Finding a target density of states near the Fermi level among crystals of two elements

Among 11 crystals of two elements, we look for a density of states near the Fermi level of 0.725 states/eV per atom, within 0.030 states/eV per atom. Calculations with TPSS in Quantum ESPRESSO test the candidates one after another. The structures were relaxed beforehand with r2SCAN, a different method.

We already have the mean atomic mass for all candidates:

| candidate | structure | mean atomic mass (u) |
|---|---|---|
| YB6 | Pm-3m | 22 |
| Ca7La | P-6m2 | 52 |
| ScBe5 | P6/mmm | 15 |
| NbMo | CsCl type | 94 |
| TiAl | P4/mmm | 37 |
| ZrC | rock salt | 52 |
| Zr2Si | P-62m | 70 |
| SiC | rock salt | 20 |
| RuW3 | P2/m | 163 |
| CaSi2 | R-3m | 32 |
| YH2 | fluorite | 30 |

We can use a trend here. Earlier results for crystals of two elements show that the density of states near the Fermi level is mostly higher where the mean atomic mass is higher. This points to the next candidate.

1. For SiC, the first candidate, the calculation gives 0.116 states/eV per atom.
2. This falls short. A higher mean atomic mass should help, so Zr2Si is tried. Its mean atomic mass is 70 u, its result 0.728 states/eV per atom.

This is within the tolerance. It is the crystal we were looking for.